For Ba2CuHgO4 (P4/mmm), the biaxial strain in the (001) plane giving a strain normal to the plane of 2.099 % within 0.200 % is searched for, using PBEsol as implemented in VASP 6.6.1. The settings considered here are restricted to -3, -1.5, +1.5 and +3 %.

The first run, at −1.5 %, yields 1.080 %.

It is known that a crystal that is stretched in a plane usually gets thinner across it. With the current value too low, the calculation was therefore repeated at −3 %, which yielded 2.185 %.

This lies within the tolerance, and the search was concluded after two runs.